At what strain along [110] under uniaxial stress does the density of Pt (fcc) reach 21.499 g/cm³, within 0.008 g/cm³? Calculations with AM05+SOC in VASP answer this. Only 0, +1.5, +3 and +4.5 % can be used as settings.

The first run, at 0 %, gives 21.656 g/cm³. A value that is too high calls for a change of setting. It is known that stretching a crystal usually lowers its density. This points to +1.5 %. With +1.5 %, the value is 21.590 g/cm³.

By a straight line through the last two results, the target lies at about +3.6 %. +3 % is the nearest setting that can be used. It gives 21.540 g/cm³. A straight line through the last two runs reaches the target at about +4.2 %. The nearest available setting is +4.5 %. It gives 21.502 g/cm³. This lies close enough to the target of 21.499 g/cm³. The search stops after four runs.